Finding the strain along [111] under uniaxial stress that gives CaF2 (fluorite) a chosen transverse strain

The aim is to find the strain along [111] under uniaxial stress at which CaF2 (fluorite) has a transverse strain of -0.327 %, to within 0.030 %. Each trial setting is calculated with PBEsol using the unnamed code. Runs are available at -1, -0.5, +0.5 and +1 % and at no other settings.

At -0.5 %, the starting point, the calculation yields 0.167 %.

The value obtained so far is too high. Since a crystal that is stretched in one direction usually shrinks across it, the next run uses +0.5 %, which gives -0.164 %.

The linear estimate from the last two runs is about +0.99 %. The nearest setting we can use is +1 %, and it gives -0.327 %.

This is within the tolerance, so the search is complete.